The question was which of 8 films that contain tin had a surface energy of 1.9 J/m², within 0.1 J/m². The surface energy was calculated for one candidate at a time with PET-OMat-S in UPET 0.3.1. Earlier calculations had given the mean nearest-neighbour distance for each candidate, listed in the table below.

```
candidate        crystal structure    film  mean nearest-neighbour distance (Å)
Ti2HgSn(110)                  Pmmm   9.7 Å                                 2.88
PtSn(10-10)              NiAs type   7.1 Å                                 2.73
SnPb4Te5(11-20)               R-3m   4.5 Å                                 3.04
Mn2WSn(110)                Heusler   8.6 Å                                 2.56
PtSnSe(001)                  P2_13  12.7 Å                                 2.57
Na2CdSnSe4(010)               C2/m   8.0 Å                                 2.69
Sn4P3(10-11)                  R-3m   3.5 Å                                 2.67
NbCoSn(110)           half-Heusler   6.2 Å                                 2.53
```

The search was guided by a trend seen earlier for films that contain tin: where the mean nearest-neighbour distance was larger, the surface energy was mostly lower.

SnPb4Te5(11-20) was calculated first. Its surface energy was 0.1 J/m².

To raise the value, PtSnSe(001) was calculated next, its mean nearest-neighbour distance being 2.57 Å and thus smaller. The result was 0.7 J/m².

Since the value fell short of the target, the next candidate was NbCoSn(110), with a smaller mean nearest-neighbour distance of 2.53 Å. Its result was 1.9 J/m².

The target was reached by NbCoSn(110), at 1.9 J/m².